Which of these 11 films that contain gallium has a surface energy of 1.09 J/m², give or take 0.04 J/m²? We go through them one by one, computing the surface energy with PBEsol in Quantum ESPRESSO. To start with, this is the mean nearest-neighbour distance of each candidate from earlier calculations:

```
candidate,crystal structure,film,mean nearest-neighbour distance (Å)
Al2GaP2N(11-20),P3m1,7.3 Å,2.10
Li2GaPd(110),F-43m,6.4 Å,2.51
ScGaN2(11-20),R3m,8.3 Å,1.95
GaAlN2(110),P4/mmm,14.5 Å,2.05
Al2GaInO6(10-10),P-3m1,8.2 Å,1.88
Ga3As2P(100),Imm2,4.0 Å,2.34
GaInSbAs(11-20),P3m1,8.6 Å,2.53
GaInSbN(11-20),P3m1,3.9 Å,2.08
GaInBiSb(11-20),R3m,4.5 Å,2.70
GaAuO3(010),Cc,18.8 Å,1.92
VGaS4(110),Cmcm,5.6 Å,2.14
```

For films that contain gallium, earlier results show that the mean nearest-neighbour distance and the surface energy mostly move in opposite directions, with a larger mean nearest-neighbour distance going along with a lower surface energy, and that guides the search.

Beginning with GaInSbN(11-20), we get a surface energy of 0.25 J/m². The value is too low. The next choice is therefore Al2GaInO6(10-10), which has a smaller mean nearest-neighbour distance of 1.88 Å, and its result is 1.12 J/m². That matches the target of 1.09 J/m², so this is the crystal the search was after.